## Crystals that contain platinum: looking for a given bulk modulus

The task is to find which of 14 crystals that contain platinum has a bulk modulus of 149.2 GPa, within 4.0 GPa. We calculate the bulk modulus for one candidate at a time with SevenNet-l3i5 in SevenNet. For each candidate, the formation energy is known from previous calculations:

```
candidate,structure,formation energy (eV/atom)
PdPtSiGe,Pmc2_1,-0.527
NiPt3Si3Ge,Pm,-0.583
ThPtSn,half-Heusler,-1.069
FeNiPt2,Pmmm,-0.168
FeCo2Pt,Cm,-0.075
LuZrAuPt3,Cm,-1.026
Al8Co6CuPt,Pmmm,-0.645
Co2PtIr,I-4m2,-0.042
CoNiPt2,I-4m2,-0.104
MnCo9Pt2,P-3m1,-0.012
Fe2PdPt5,Fmmm,-0.113
MnPd9Pt2,P-3m1,-0.089
ZnCoPdPt,Pmm2,-0.207
CoCu3Pt3,Imm2,-0.020
```

We can use a trend from earlier results here. For crystals that contain platinum, those with a higher formation energy mostly also have a higher bulk modulus.

For ThPtSn, the first crystal we try, the result is 99.0 GPa. That is too low, so we move to a crystal with a higher formation energy: Al8Co6CuPt, at -0.645 eV/atom. It gives 178.3 GPa. To bring the result down, we choose LuZrAuPt3, whose formation energy of -1.026 eV/atom is lower. Its result is 149.3 GPa. With this result, the crystal we were after has been found.